The question is at which share of Si replaced by Ge the volume per atom of Si (diamond) reaches 23.9 Å³, within 0.2 Å³. Calculations with SevenNet-l3i5 in SevenNet answer it. The set of accessible settings is limited to 0, 25, 50, 75 and 100 %.

The first run is made at 50 %. It gives 21.9 Å³. This is below the target. A second point is needed to see the trend. It is taken at 25 % and gives 21.2 Å³. The last change made things worse. The next setting, 75 %, lies in the opposite direction. It gives 22.8 Å³. The result moved toward the target but did not reach it. So the search continues to 100 %. It gives 23.8 Å³. This matches the target of 23.9 Å³ closely enough. The search ends.